**A target longitudinal speed of sound among crystals of space group R-3m that contain sulfur**

The task is to find, among 16 crystals of space group R-3m that contain sulfur, a crystal with a longitudinal speed of sound of 6.14 km/s, to within 0.10 km/s, calculating one candidate at a time with PET-OMat-S in UPET 0.3.1.

For every candidate the mean atomic mass is already known, and here it is:

| candidate | mean atomic mass (u) |
|---|---|
| LiYS2 | 39.99 |
| Pb5TeS4 | 129.18 |
| Pb5SeS4 | 124.32 |
| FeNi4S8 | 42.08 |
| MoSn3S8 | 59.05 |
| LiTiS2 | 29.73 |
| Ag2Bi2SeS3 | 101.11 |
| VSn3S8 | 55.30 |
| In2SN | 68.93 |
| CsLuS2 | 93.00 |
| TiSn3S8 | 55.04 |
| LiScS2 | 29.00 |
| BaSnS2 | 80.04 |
| Pt4GeS5 | 101.33 |
| Co3Ge2S2 | 55.17 |
| Cr3AlCd2S8 | 47.45 |

So, going by earlier results for crystals of space group R-3m that contain sulfur, a higher mean atomic mass mostly means a lower longitudinal speed of sound, and that is how the candidate is chosen. The first candidate is VSn3S8, with a longitudinal speed of sound of 4.18 km/s. The value is too low. The next choice is therefore LiScS2, which has a lower mean atomic mass of 29.00 u, and its result is 6.13 km/s. That settles it: this crystal is the one we were looking for.